This entry searches for the biaxial strain in the (100) plane at which Ag3Pd3Sn2 (Pmm2) has a volume per atom of 16.88 Å³, within 0.02 Å³. All runs use PET-MAD-S 1.6 in UPET. Runs are available only at -2.4, -1.6, -0.8 and 0 %.

The search starts at -0.8 %. The result is 17.17 Å³.

So far the value is too high. The search moves to -2.4 % because stretching a crystal usually gives it more volume. Result: 16.89 Å³.

This meets the target of 16.88 Å³. No further runs.